Looking for a net spin moment per atom of 1.87 μB within 0.08 μB among 14 crystals of space group P4/mmm, calculating one candidate at a time with LDA in CP2K. The crystal structures were relaxed beforehand with PBE. For a start, here is the density of states near the Fermi level of each candidate from earlier calculations.

<table>
<tr><th>candidate</th><th>DOS within 0.2 eV of the Fermi level (states/eV per atom)</th></tr>
<tr><td>CoNiB2</td><td>0.514</td></tr>
<tr><td>FeNi</td><td>0.641</td></tr>
<tr><td>LaYFe2O6</td><td>0.465</td></tr>
<tr><td>Fe2CoNi</td><td>1.188</td></tr>
<tr><td>Al2CoAg</td><td>0.361</td></tr>
<tr><td>La2TiFeO6</td><td>0.298</td></tr>
<tr><td>Fe2NiCu</td><td>0.768</td></tr>
<tr><td>MnCd2Cu</td><td>0.573</td></tr>
<tr><td>Mg2Mn2N</td><td>0.793</td></tr>
<tr><td>KLaCr2O6</td><td>0.512</td></tr>
<tr><td>AlFe2Co3</td><td>0.387</td></tr>
<tr><td>Mn6GeSn</td><td>1.116</td></tr>
<tr><td>Al2CoNi</td><td>0.522</td></tr>
<tr><td>Mn2CoNi</td><td>0.674</td></tr>
</table>

For crystals of space group P4/mmm, past results show density of states near the Fermi level and net spin moment per atom mostly rising together: a higher density of states near the Fermi level, a larger net spin moment per atom. That steers the search. We started with AlFe2Co3. Its net spin moment per atom comes out at 1.64 μB. That falls short. Trying a higher density of states near the Fermi level with LaYFe2O6 (0.465 states/eV per atom) gives 0.59 μB. That went the wrong way for LaYFe2O6. Density of states near the Fermi level clearly isn't the whole story, but the search goes on. Since the result falls short of the target, the next candidate should have a higher density of states near the Fermi level. Mg2Mn2N, at 0.793 states/eV per atom, is selected and yields 1.02 μB. Below target. Next is Mn6GeSn, with a higher density of states near the Fermi level (1.116 states/eV per atom). Result: 1.82 μB. This one fits 1.87 μB within the tolerance, so the search ends here after four runs.